# A search among crystals of three elements for a chosen shear modulus

This search looks among 11 crystals of three elements for a shear modulus of 31.58 GPa within 3.00 GPa. Candidates are taken one by one, and each is calculated with PET-OMAD-S in UPET 0.3.1.

The following table collects the mean nearest-neighbour distance of the candidates, as obtained in earlier calculations.

\begin{tabular}{lr}
\hline
candidate & mean nearest-neighbour distance (Å) \\
\hline
AlWB (Cmcm) & 2.16 \\
K2AgP (Cmcm) & 2.87 \\
Ti3MoN2 (Imm2) & 2.01 \\
GaIr2Bi (P-6m2) & 2.61 \\
TaNbW12 (Cmmm) & 2.73 \\
ScRh3B (Pm-3m) & 2.20 \\
SiSnC2 (P-4m2) & 1.98 \\
BaSiGe (R3m) & 2.81 \\
ZrAlCu2 (Heusler) & 2.67 \\
Ga4Sb3P (P-43m) & 2.50 \\
Ti4Fe2O (C2/m) & 1.98 \\
\hline
\end{tabular}

Earlier results for crystals of three elements show that those with a larger mean nearest-neighbour distance mostly have a lower shear modulus, and we use this to guide the choice.

The search begins with K2AgP, for which the shear modulus is 13.30 GPa. The result lies below the target, so we pick TaNbW12, whose mean nearest-neighbour distance of 2.73 Å is smaller. Its result is 106.49 GPa. We next take BaSiGe, whose mean nearest-neighbour distance of 2.81 Å is closest to the linear estimate of 2.84 Å from the last two results. It gives 29.70 GPa. So BaSiGe is the crystal we were looking for, with a result of 29.70 GPa.